### Picking a crystal from crystals of space group R32 by its formation energy

The task is to pick out, among 12 crystals of space group R32, one with a formation energy of -2.6277 eV/atom, within 0.1000 eV/atom. Each candidate is calculated in turn with PBEsol in VASP 6.6.1.

The table below gathers the mean nearest-neighbour distance of each candidate, taken from earlier calculations.

| candidate | mean nearest-neighbour distance (Å) |
|---|---|
| Ba2SrPt3Sb3 | 2.9057 |
| Nb3Cr3Ga2 | 2.4860 |
| NaLiNb2O6 | 2.0171 |
| AlGaS3 | 2.3794 |
| MgAl2SnO6 | 1.9112 |
| AlBiO3 | 2.0168 |
| AlInSe3 | 2.5893 |
| YTiAl2O6 | 1.9214 |
| NaLiBi2O6 | 2.0831 |
| RbBe2BO3F2 | 1.6091 |
| LaScFe2O6 | 1.9835 |
| YAlO3 | 2.0068 |

Among crystals of space group R32, the mean nearest-neighbour distance and the formation energy tend to rise together in earlier results, so a larger mean nearest-neighbour distance points to a higher formation energy. This helps decide where to look.

For LaScFe2O6, the first crystal tried, the result is -2.3848 eV/atom. Being too high, the result points towards a smaller mean nearest-neighbour distance, so MgAl2SnO6 is tried next. Its mean nearest-neighbour distance is 1.9112 Å, and it yields -2.5277 eV/atom. MgAl2SnO6 delivers -2.5277 eV/atom, within range of -2.6277 eV/atom, which brings the search to an end.